Which of the crystals that contain silicon has the formation energy I need

Among 12 crystals that contain silicon, I wanted one with a formation energy of -1.9627 eV/atom, to within 0.0600 eV/atom. The formation energy was calculated with WC in SIESTA for one candidate at a time.

I collected the volume per atom of the candidates from earlier calculations in this table:

| candidate | volume per atom (Å³) |
|---|---|
| ZrHfCo4Si4 (Cmmm) | 13.182 |
| Si2SnPb (P3m1) | 28.665 |
| SiGe2SnO8 (P-1) | 9.885 |
| MgSiAs2 (I-42d) | 23.804 |
| W3Mo2Si10 (Fmmm) | 13.466 |
| TiNiSi2 (P4/mmm) | 12.491 |
| ZrHfCo4Si3Ge (Amm2) | 13.464 |
| Hf2SiSnO8 (Pm) | 11.259 |
| HfTiMoSi6 (P2) | 14.354 |
| Pd4SiGe3 (Pm) | 15.820 |
| Ti4Si3Ge (P2/m) | 14.721 |
| TiRuSi (Pnma) | 14.284 |

In earlier results for crystals that contain silicon, the formation energy is mostly higher when the volume per atom is larger. This trend guides the choice.

The search starts at TiNiSi2, whose formation energy is -0.5807 eV/atom.

That is too high, so next is a crystal with a smaller volume per atom: SiGe2SnO8, with 9.885 Å³. It gives -1.9241 eV/atom.

This crystal fits the target within the tolerance, and I stopped the search after two runs.